### Finding the strain along [0001] under uniaxial stress that gives ZnTe (wurtzite) its wanted volume per atom

For ZnTe (wurtzite), we search for the strain along [0001] under uniaxial stress that yields a volume per atom of 27.29 Å³ within 0.02 Å³, running bond-order calculations in LAMMPS 22 Jul 2025. We restrict the runs to -3, -2, -1 and 0 %, and no intermediate settings are computed.

A first run at 0 % returns 27.41 Å³.

The current result is too high, and stretching a crystal usually gives it more volume. The next run therefore uses -1 % and yields 27.30 Å³.

This meets the target of 27.29 Å³ within the tolerance, so no further runs are needed.